Goal: find the share of In replaced by Al at which In (I4/mmm) has a density of 7.41 g/cm³ within 0.20 g/cm³, using PBEsol calculations in VASP. Runs are possible only at 0, 25, 50, 75 and 100 %.

The search begins at 75 %, with a result of 4.36 g/cm³. One point cannot show which way raises the value, so a second run is made at 50 %: 5.55 g/cm³.

From the last two results, a straight line suggests roughly 11 %. The nearest choice is 0 %, which gives 7.47 g/cm³. The target of 7.41 g/cm³ is met within the tolerance, and the search is complete after three runs.